PBE calculations in VASP locate the share of In replaced by Ga that gives InP (zinc blende) a Young's modulus of 88.3 GPa, within 2.0 GPa. We can run calculations only at 0, 25, 50, 75 and 100 %.

At 50 %, the first run yields 98.4 GPa.
Too high. Since one point does not fix the direction, a second run at 100 % follows and yields 127.8 GPa.
From the last two runs, a linear estimate gives about 33 %. The closest setting is 25 %, and it gives 88.3 GPa.
This lies within the tolerance around the target of 88.3 GPa, so the search stops after three runs.